Using PBE in SIESTA 5.4.2, we calculate the work function of candidates from a set of 8 films with (110) faces, one at a time, until one lies within 0.04 eV of 4.68 eV.

From earlier calculations we already know the mean nearest-neighbour distance of every candidate. The values are collected here:

| candidate | crystal structure | film | mean nearest-neighbour distance (Å) |
|---|---|---|---|
| AlCo(110) | CsCl type | 12.0 Å | 2.447 |
| InTe(110) | rock salt | 6.7 Å | 3.110 |
| TaNi2(110) | – | 11 Å, Ni at the surface | 2.529 |
| TiRu(110) | – | 9 Å, Ti at the surface | 2.609 |
| AlNi(110) | CsCl type | 8.2 Å | 2.459 |
| Ti2ZnPt(110) | P4mm | 9.1 Å | 2.637 |
| NiPt2IrSi4(110) | – | 9 Å, Ir at the surface | 2.361 |
| Li(110) | fcc | 7.6 Å | 3.003 |

Earlier results for films with (110) faces show that those with a larger mean nearest-neighbour distance mostly have a smaller work function. We use this to guide the choice.

1. The first candidate is Li(110), and its work function comes out as 2.36 eV.
2. We are below the target. The next crystal, NiPt2IrSi4(110), has a smaller mean nearest-neighbour distance (2.361 Å) and gives 4.92 eV.
3. Fitting a straight line to the last two results gives a mean nearest-neighbour distance of about 2.421 Å. The best match left is AlCo(110) (2.447 Å), which comes out at 4.67 eV.

This is the one we were looking for, found after three runs.